**Finding the biaxial strain in the (010) plane that gives MgCdF4 (Cmmm) a chosen density**

At which biaxial strain in the (010) plane does the density of MgCdF4 (Cmmm) reach 4.544 g/cm³, within 0.020 g/cm³? This section answers the question with LDA calculations in SIESTA. You may choose only among -3, -1.5, 0, +1.5 and +3 %, since no other settings can be run.

The search begins with a run at 0 %, which gives 4.648 g/cm³. We know that stretching a crystal usually lowers its density. With the current value too high, this points to +3 % as the next setting, which gives 4.433 g/cm³. From the last two runs, a linear estimate gives about +1.5 %. The run at +1.5 %, the nearest setting available, yields 4.539 g/cm³. This is within the tolerance, so the search ends after three runs.

The following table shows each of the runs described above, in chronological order.

```json
[
  {"strain (%)": 0, "density (g/cm³)": 4.648},
  {"strain (%)": 3, "density (g/cm³)": 4.433},
  {"strain (%)": 1.5, "density (g/cm³)": 4.539}
]
```